### A target volume per atom among crystals that contain indium

We have 10 crystals that contain indium and want the one whose volume per atom is 29.30 Å³, give or take 0.60 Å³. Using LDA in VASP, we compute the volume per atom candidate by candidate.

The table below gives the mean atomic mass of each candidate, which is known beforehand.

```
candidate,structure,mean atomic mass (u)
Cs2InAgCl6,Fm-3m,70.12
Sc3In,Cu3Au type,62.42
MgIn2N2,R-3m,56.39
InF,zinc blende,66.91
InTe,I4/mcm,121.21
In2O3,P-3m1,55.53
InSe,P-6m2,96.90
Ti3In,Fm-3m,64.61
InF3,R-3c,42.95
In2CdO4,spinel,58.01
```

The choice is guided by earlier results for crystals that contain indium, in which those with a higher mean atomic mass mostly have a larger volume per atom.

First up is Sc3In, with a volume per atom of 21.22 Å³. That is too low, so next we take a crystal with a higher mean atomic mass: InSe, whose mean atomic mass is 96.90 u. It gives 27.86 Å³. Since the result is below the target, we pick InTe, with a higher mean atomic mass of 121.21 u. Result: 29.36 Å³. That does it: InTe gives 29.36 Å³, within tolerance, after three runs.